For RbPbI2Br (Pmmm), the pressure is sought at which the lattice parameter a equals 4.23 Å to within 0.04 Å. Each run uses PBEsol in VASP 6.6.1. Calculations are available only at 0, 2, 4 and 8 GPa.

We start at 0 GPa, which gives 4.50 Å. So far the value is too high. The next setting, 2 GPa, is chosen on the side indicated by the fact that pressure usually shortens the lattice parameters, and it gives 4.23 Å. This meets the target of 4.23 Å within the tolerance, and no further runs are needed.